Which biaxial strain in the (010) plane gives the in-plane stress we want for Si7Ge3SnC5 (Pm)

We want the biaxial strain in the (010) plane at which Si7Ge3SnC5 (Pm) has an in-plane stress of 3.78 GPa, to within 0.40 GPa. To find it we run PBEsol in VASP at several settings. Calculations can be done at -1.5, -0.75, +0.75 and +1.5 %, and at no other setting.

Starting point: +0.75 %, which gives 2.04 GPa.

The value so far is too low. Since more stretching needs more tensile stress, the next setting to try is +1.5 %, which gives 3.88 GPa. That is close enough to 3.78 GPa to count, so the search ends after two runs.